This search looked for a crystal among 10 crystals of space group P3m1 whose minimum optical phonon frequency was 67.70 cm⁻¹ to within 3.00 cm⁻¹. Each candidate was calculated separately with PET-MAD-S 1.6 in UPET. Earlier calculations had already given mean nearest-neighbour distance for every candidate. These values are listed below.

| candidate | mean nearest-neighbour distance (Å) |
|---|---|
| GaInP2 | 2.41 |
| Mg2Hg4Se3S3 | 2.56 |
| K2Pb2SbP | 3.04 |
| Hg4TeSe2S | 2.66 |
| Ta2Nb2CN3 | 2.22 |
| NaPdPtSb | 2.71 |
| Ga8Sb3As2P3 | 2.45 |
| Ga3AlN4 | 1.92 |
| ZrHf2C2N | 2.29 |
| TiTa5Al2C4 | 2.28 |

Candidates were picked using a trend seen in earlier results for crystals of space group P3m1, where those with a larger mean nearest-neighbour distance mostly showed a lower minimum optical phonon frequency.

The first candidate was Hg4TeSe2S, with a minimum optical phonon frequency of 19.46 cm⁻¹. The value was too low. The search moved to a smaller mean nearest-neighbour distance with Ta2Nb2CN3 (2.22 Å), which gave 95.70 cm⁻¹. The last two results, joined by a straight line, suggested a mean nearest-neighbour distance of about 2.38 Å. The next run was therefore for GaInP2, at 2.41 Å, and gave 66.22 cm⁻¹. Its result lay close enough to the target of 67.70 cm⁻¹, so this was the crystal that was looked for.